### Search among crystals with the rock-salt structure for a given effective hole mass

Task: among 8 crystals with the rock-salt structure, find one with an effective hole mass of 0.316 mₑ (tolerance 0.020 mₑ). Method: AM05, in Elk, one candidate per run. All structures were first relaxed with PBEsol. The minimum direct gap of each candidate is known from earlier calculations:

```
candidate  minimum direct gap (eV)
RbH                           2.84
TlCl                          2.22
KH                            3.37
SrSe                          2.70
TlBr                          1.95
TlI                           1.89
MgSe                          2.55
CaSe                          2.88
```

For crystals with the rock-salt structure, earlier results indicate that minimum direct gap and effective hole mass mostly rise together: a larger minimum direct gap usually means a larger effective hole mass. The next candidate is picked on this basis.

Starting with TlBr, the effective hole mass comes out as 0.360 mₑ.

Too high, so a crystal with a smaller minimum direct gap is next: TlI, with minimum direct gap 1.89 eV. It gives 0.314 mₑ.

This crystal is the one sought, and the search ends.